We run GPAW 26.7.0 with PBE at several values of the strain along [001] under uniaxial stress until the band gap of Si3SnC4 (Amm2) lies within 0.01 eV of 0.75 eV. Runs are possible only at 0, +1.5, +3 and +4.5 %, and the search therefore stays within this set.

We begin with a run at +4.5 %. It gives 0.59 eV. With the first setting at the edge of the range and its value too low, the search has only one direction to go. It proceeds to +1.5 %, which gives 0.75 eV. That meets the tolerance, so no further run is needed.